### Finding the thickness of a film with (100) faces that gives NiSi (Pmmn) the work function we want

You wanted to know at which thickness of a film with (100) faces NiSi (Pmmn) has a work function of 4.77 eV, to within 0.01 eV. I ran vdW-DF-C09 in SIESTA at several settings to find out. Before these calculations, I relaxed the structures with PBEsol. Keep in mind that the calculations can only be done at 5.9, 7.4, 8.9 and 10.4 Å.

Starting at 5.9 Å, the calculation gave 4.79 eV. After the first result came back too high at an end of the range, the search could only go one way. 7.4 Å was next in line and returned 4.77 eV. With that, the target of 4.77 eV is met within the tolerance, and the search is done.